### Finding the pressure that gives Ti4IrW3Si8 (Pm) a chosen density

The density of Ti4IrW3Si8 (Pm) should come to 8.842 g/cm³, within 0.020 g/cm³. The question is which pressure achieves this. Runs with LDA in SIESTA are used to find out. Settings are fixed in advance. They are 0, 4, 8 and 12 GPa, and runs are possible at these only.

The search starts at 0 GPa. The result is 8.668 g/cm³. The value so far is too low. It is known that pressure raises the density. The next setting is therefore 8 GPa. It gives 9.002 g/cm³. A linear estimate from the last two runs points to about 4.2 GPa. The closest setting that can be used is 4 GPa. The result there is 8.840 g/cm³. This lies within the tolerance. The search took three runs.